## Searching crystals of space group I4/mmm for a target density

Which of 12 crystals of space group I4/mmm has a density of 11.3 g/cm³, within 0.4 g/cm³? Density is calculated one candidate at a time with PET-MAD-S 1.6 in UPET. Known mean atomic mass of the candidates:

| candidate | mean atomic mass (u) |
|---|---|
| ZrV3N4 | 38 |
| Zr3HfC4 | 63 |
| Au3Pt | 196 |
| V2In | 72 |
| Rb2CdCl4 | 61 |
| Hf2Au | 185 |
| Cu3Au | 97 |
| YSc2InAs4 | 74 |
| YNi2Si2 | 52 |
| Pb5Te4Se | 163 |
| TiGa3 | 64 |
| ZnSn2H6 | 34 |

Among crystals of space group I4/mmm, a higher mean atomic mass has mostly gone with a higher density in earlier results. The choice follows this.

Beginning with Au3Pt, the result is 19.0 g/cm³.

The result is too high, so Cu3Au follows, its mean atomic mass lower at 97 u. Result 12.2 g/cm³.

Linear estimate from the last two results: mean atomic mass about 84 u. Closest remaining is YSc2InAs4, at 74 u, giving 5.5 g/cm³.

The search ended without a match after three runs. From the results so far and the search rule, the wanted crystal should have a mean atomic mass between 74 u and 97 u, but no untried candidate falls in that range. The closest result was that of Cu3Au, at 12.2 g/cm³.